### The pressure required for a prescribed density in Al3In2As3P2 (R3m)

The aim is to find the pressure at which the density of Al3In2As3P2 (R3m) equals 4.27 g/cm³ to within 0.02 g/cm³. I use r2SCAN+D4 calculations carried out with the unnamed code. For this question I was limited to 0, 2, 4 and 8 GPa.

My first run, at 0 GPa, gives 4.17 g/cm³.

At this point my result was too low. It is known that pressure raises the density, so the next setting I chose was 2 GPa, and it yielded 4.28 g/cm³.

This is close enough to 4.27 g/cm³ to meet the tolerance, and I stopped there.

An interpolation between the runs places exactly 4.27 g/cm³ near 1.82 GPa.